One at a time, 10 crystals of two elements are calculated with LDA in Quantum ESPRESSO until one has an effective hole mass of 0.37 mₑ, within 0.02 mₑ. The table lists the minimum direct gap for each candidate, taken from earlier calculations.

```
candidate,structure,minimum direct gap (eV)
SrSe,rock salt,2.494
HfO2,fluorite,3.748
LiI,rock salt,4.503
AlSb,wurtzite,0.984
ZnO,rock salt,2.666
CaSe,rock salt,2.708
Ag2S,Pn-3m,1.743
BaSe,rock salt,1.909
BeO,wurtzite,8.070
MgSe,rock salt,2.595
```

Earlier results suggest a rule for crystals of two elements. Those with a larger minimum direct gap mostly show a larger effective hole mass, and the next candidate is picked accordingly.

1. The search starts with MgSe, whose effective hole mass comes out at 0.34 mₑ.
2. Too low. The next candidate should have a larger minimum direct gap, so CaSe (2.708 eV) is tried. It gives 0.36 mₑ.

That result meets the target of 0.37 mₑ, and the search stops after two runs.